Sought here is the strain along [110] under uniaxial stress at which NiCu2Ag (I-4m2) attains a uniaxial stress of 2.056 GPa, within 0.200 GPa, as calculated with PBEsol in VASP. For this search, the permitted settings are -2.4, -1.2, +1.2 and +2.4 % and no others.

A first run at −2.4 % results in −4.260 GPa. Because more stretching needs more tensile stress, a value that is too low calls for a move toward +1.2 %. The run there gives 1.503 GPa. Still short of the target after a step in the right direction, the search moves on to +2.4 %, which gives 2.703 GPa. Here no available setting meets the tolerance. The target of 2.056 GPa falls between the results for the adjacent settings +1.2 % and +2.4 %. The closest result is 1.503 GPa, from +1.2 %. On a straight line between the two, the target would lie at about +1.8 %.

Below, the runs appear in the sequence in which they were carried out.

| strain (%) | uniaxial stress (GPa) |
|---|---|
| −2.4 | −4.260 |
| 1.2 | 1.503 |
| 2.4 | 2.703 |